Calculations with vdW-DF-C09 in SIESTA are used to find, among 10 sheets that contain selenium, one whose work function is 5.793 eV within 0.040 eV. Candidates are taken one at a time.

Values of the mean nearest-neighbour distance for all candidates, obtained in earlier calculations, are collected in the table below.

```
candidate          form  mean nearest-neighbour distance (Å)
InSbSe3        2 layers                                2.781
HfSnSe2S2  single layer                                2.617
HfWSe4     single layer                                2.596
VWSe4      single layer                                2.519
ZrTeSe     single layer                                2.754
SrSbSe2Br  single layer                                2.898
ZrWSe4     single layer                                2.600
GaSbTeSe2  single layer                                2.721
ZrSnSe3S   single layer                                2.623
TaSnSe4    single layer                                2.628
```

For sheets that contain selenium, previous results indicate that the mean nearest-neighbour distance and the work function tend to move in opposite directions, a larger mean nearest-neighbour distance mostly accompanying a smaller work function. The next candidate is chosen with this in mind.

The first calculation, for InSbSe3, yields 5.565 eV.

This is too low, so the next candidate has a smaller mean nearest-neighbour distance: ZrTeSe, with 2.754 Å. It gives 4.946 eV.

With ZrTeSe the result moves the wrong way, so the mean nearest-neighbour distance is only a rough guide. The search continues from here. Since the result falls short of the target, HfWSe4 is chosen next for its smaller mean nearest-neighbour distance of 2.596 Å. Its value is 5.780 eV.

The crystal sought has therefore been found, after three runs.